PBE calculations with GPAW locate the biaxial strain in the (010) plane giving Ca2Ga3Ag3 (Pm) an in-plane stress of -2.26 GPa (tolerance 0.30 GPa). Calculations are available only at -3, -1.5, +1.5 and +3 %.

We begin at -3 % and obtain -2.95 GPa. Because more stretching needs more tensile stress, a value that is too low points to -1.5 %. It gives -1.40 GPa. The search ends without a match. The target of -2.26 GPa falls between the results for -3 % and -1.5 %, adjacent settings, yet neither is within tolerance. The nearest is -3 % (-2.95 GPa). Interpolating linearly, the target would be reached at about -2.3 %.